The search is for a crystal among 11 crystals that contain selenium whose band gap is 1.36 eV, within 0.05 eV. Candidates are calculated one at a time with HSE06@PBE in GPAW 26.7.0. The structures entering these calculations are those obtained earlier by relaxation with PBE+D3(BJ).

Below, each candidate is listed with its mean atomic mass, which is already known.

| candidate | mean atomic mass (u) |
|---|---|
| Na4SrSe2F2 (P4/mmm) | 41.7 |
| Mo2Se3S (P2/m) | 76.8 |
| Ga8Se7S (Cm) | 71.4 |
| SnSeS (P2/m) | 76.6 |
| AlAsSe2S2 (P-4) | 54.0 |
| Ga2SeS (P-3m1) | 62.6 |
| Sn3SeS5 (Cm) | 66.2 |
| ZrSeS (P-3m1) | 67.4 |
| Pt2SnSe3S3 (Cm) | 93.6 |
| MoSe2 (P6_3/mmc) | 84.6 |
| W2Mo2TeSe6S (P3m1) | 99.4 |

Previous results for crystals that contain selenium show mean atomic mass and band gap mostly moving in opposite directions, those with a higher mean atomic mass having a smaller band gap. This guides the selection.

For Na4SrSe2F2, the first candidate, the calculated band gap is 2.29 eV. To bring the value down, a crystal with a higher mean atomic mass is needed. Ga8Se7S, with 71.4 u, gives 1.57 eV. By a linear estimate, a mean atomic mass of about 80.1 u should meet the target. Among the remaining crystals, Mo2Se3S lies nearest with 76.8 u. Its result is 1.12 eV. The last two results, joined by a straight line, point to a mean atomic mass of about 73.9 u. The next candidate is SnSeS, whose mean atomic mass of 76.6 u comes closest, and it gives 1.33 eV. This crystal meets the target, and the search ends after four runs.